Which of 13 crystals that contain selenium has a minimum direct gap of 0.68 eV, within 0.09 eV? The candidates are calculated one by one with PBE0 in PySCF 2.15.1. Prior to these calculations, all structures were relaxed with PBEsol.

The known mean atomic masses of the candidates are listed in the table below.

```
candidate           mean atomic mass (u)
NbAu3Se4 (P-43m)                   125.0
ZnCdSe2 (P3m1)                      83.9
HgSe (zinc blende)                 139.8
Cd4TeSe3 (Pmm2)                    101.8
InCuSe2 (I-42d)                     84.1
CdSe (zinc blende)                  95.7
TaCu3Se2S2 (Cmm2)                   74.2
Hg2SeS (P3m1)                      128.1
ZnSe (wurtzite)                     72.2
Pb2SeS (R-3m)                      131.4
Zn2CdHgSe4 (P3m1)                   95.0
GePb2Se3 (P-3m1)                   120.7
Sn2Pb2Te3Se (C2/m)                 139.2
```

The choice is guided by earlier results for crystals that contain selenium, in which those with a higher mean atomic mass mostly have a smaller minimum direct gap. The first candidate is Pb2SeS, whose minimum direct gap comes out as 1.31 eV. With the value too high, HgSe is chosen next for its higher mean atomic mass of 139.8 u. Its result is 0.68 eV. This crystal is therefore the one sought, and the search ends.